**A search of crystals that contain oxygen for a prescribed density**

This section searches 14 crystals that contain oxygen for a density of 6.07 g/cm³ within 0.10 g/cm³, calculating one candidate at a time with CHGNet 0.3.0 in the chgnet package.

The candidates are listed below with their mean atomic mass, which is known beforehand.

| candidate | structure | mean atomic mass (u) |
|---|---|---|
| NbO2F | P4/mmm | 35.98 |
| HfTi3O8 | Cmmm | 37.51 |
| BaCoCO2 | P4/mmm | 48.05 |
| ZrGeO4 | I4_1/a | 37.98 |
| NbWO5 | I4mm | 50.96 |
| V2CuO6 | C2/m | 29.05 |
| Ca6TiO8 | Fm-3m | 27.76 |
| Al4CN2O | I-42m | 20.49 |
| AlCuO2 | P6_3/mmc | 30.63 |
| GaCuO2 | P6_3/mmc | 41.32 |
| Ce2ZrO6 | I4/mmm | 51.94 |
| SiSn3O8 | Cmmm | 42.68 |
| MgCd2CoO4 | R3m | 46.51 |
| Sr2ZrHfO6 | I4/m | 54.09 |

In earlier results for crystals that contain oxygen, the mean atomic mass and the density mostly rise together, a higher mean atomic mass corresponding to a higher density. This trend directs the search.

The search begins with HfTi3O8. Its density is 5.58 g/cm³. Too low a result calls for a higher mean atomic mass. The candidate GaCuO2, at 41.32 u, gives 6.03 g/cm³. Since this crystal matches the target of 6.07 g/cm³, the search concludes with it.